Looking for the strain along [001] under uniaxial stress that gives KZnF3 (cubic perovskite) the wanted mean nearest-neighbour distance

This search looks for the strain along [001] under uniaxial stress that brings the mean nearest-neighbour distance of KZnF3 (cubic perovskite) to 2.180 Å (tolerance 0.001 Å). Calculations use PBEsol in Quantum ESPRESSO. The available settings are limited to -2.25, -1.5, -0.75 and 0 %, and the answer must be sought among these.

Starting point 0 %, result 2.191 Å. The value so far is too high. Since stretching a crystal usually moves its atoms apart, the next run uses -0.75 %, which gives 2.186 Å.

The linear estimate says about -1.65 %. We ran the nearest available setting, -1.5 %, and got 2.180 Å. Close enough to 2.180 Å, so we're done.